Finding the thickness of a film with (110) faces that gives RuSi (CsCl type) a chosen work function

Problem: find the thickness of a film with (110) faces for which the calculated work function of RuSi (CsCl type) lies within 0.004 eV of 5.001 eV. Method: PBEsol, in Quantum ESPRESSO. Only the following settings are available for runs: 4.1, 6.2, 8.2 and 10.3 Å.

At 8.2 Å, the starting point, the result is 4.993 eV.
The value is below the target. With only one run we do not yet know the direction, so we try 4.1 Å and obtain 4.893 eV.
Since the value moved the wrong way, the next setting is 10.3 Å, on the other side. The result is 5.003 eV.
We have reached the target of 5.001 eV within the tolerance, which ends the search.